The density of Y2ScAlO6 (P-6m2) depends on the pressure. We look for the pressure at which it equals 4.76 g/cm³, within 0.01 g/cm³. All runs use MS2 in GPAW. Runs are possible only at the settings 0, 3, 6 and 9 GPa.

Start with a run at 0 GPa. This gives 4.54 g/cm³. The value so far is too low. We know that pressure raises the density. This tells us which side to search. The next setting is 6 GPa, and it gives 4.69 g/cm³.

We draw a straight line through the last two results. It meets the target near 8.8 GPa. We run at 9 GPa, the closest setting, and get 4.76 g/cm³. That is close enough to 4.76 g/cm³. No further run is needed.